Finding the pressure for a target lattice thermal conductivity at 300 K in GaBP2 (P-4m2)

The task is to find the pressure that gives GaBP2 (P-4m2) a lattice thermal conductivity at 300 K of 85.97 W/(m K). The result may differ from the target by 0.50 W/(m K). Each run uses PBEsol in VASP. We can run calculations at the following settings only: 0, 1.5, 3 and 4.5 GPa.

The first setting tried is 0 GPa. The calculation gives 79.23 W/(m K).
The first run was made at a setting at one end of the range, and its value was too low, so only settings on one side remain. The next run therefore uses 3 GPa, which gives 86.23 W/(m K).
The result lies within the tolerance. The search took two runs in total.
Exactly 85.97 W/(m K) would lie at about 2.89 GPa. This follows from interpolating between the runs.